Calculations with HSE06 in VASP 6.6.1 are used to find the strain along [001] under uniaxial stress at which the minimum direct gap of HfNiSi (half-Heusler) comes to 1.50 eV, to within 0.01 eV. Structural relaxation had been performed separately, with PBEsol, before the values reported here were computed. Calculations are available only at 0, +0.75, +1.5 and +2.25 %.

Starting at 0 %, the calculation gives 1.59 eV. A value that is too high at the very edge of the range leaves only one direction open. Accordingly, +0.75 % is tried next, with a result of 1.56 eV. A straight line through the two most recent results suggests the target near +2.25 %. The closest available setting is at +2.25 %, and there the value is 1.50 eV. This satisfies the tolerance. The search therefore ends, having required three runs in total.

For reference, all runs are collected in the table below in chronological order.

```
strain (%)  minimum direct gap (eV)
0                              1.59
0.75                           1.56
2.25                           1.50
```